**Finding a target effective electron mass among crystals that contain yttrium**

Candidates are 8 crystals that contain yttrium. Want effective electron mass at 0.426 mₑ, within 0.020 mₑ. WC in SIESTA 5.4.2, one at a time. Relaxation was done separately, with PBEsol. Earlier calculations give the band gap of each candidate. They are listed below.

```
candidate  structure  band gap (eV)
Y2ScAlO6       P-6m2           3.06
YNbO4           P2/c           3.33
Y2GaN3          P3m1           0.98
LaYGa2O6        P3m1           1.22
YAlO3           Imma           4.35
Y2ScInN4         R3m           0.76
YScGaN3         Imm2           0.84
YAlS3           Imma           1.09
```

Among crystals that contain yttrium, earlier results link a larger band gap to a larger effective electron mass in most cases. The choice follows this.

Y2GaN3 first. Result: 0.197 mₑ. Too low a result points to a larger band gap, and LaYGa2O6, at 1.22 eV, is calculated next, yielding 0.319 mₑ. Under target, so larger band gap next. Candidate Y2ScAlO6, band gap 3.06 eV. Result: 0.886 mₑ. End of search. Going by the results and the rule used, the band gap we want is between 1.22 eV and 3.06 eV. No candidate left to try is in that window. Nearest so far: LaYGa2O6 (0.319 mₑ).